At what biaxial strain in the (001) plane does the density of Cd6SeS5 (Cm) reach 4.797 g/cm³, to within 0.010 g/cm³? We answer this with calculations using Stillinger-Weber in LAMMPS. We can carry out runs at 0, +1, +2 and +3 % and at no other settings.

Our first calculation is made at 0 %. It gives 4.999 g/cm³. So far the value is too high. Physics gives a clear hint here: stretching a crystal usually lowers its density. Following that hint, we move to +2 % and obtain 4.867 g/cm³. By a straight-line estimate from the two latest runs, we need about +3.1 %. The closest setting is +3 %, which gives 4.803 g/cm³. The search is finished, since this value is close enough to 4.797 g/cm³. It took three runs.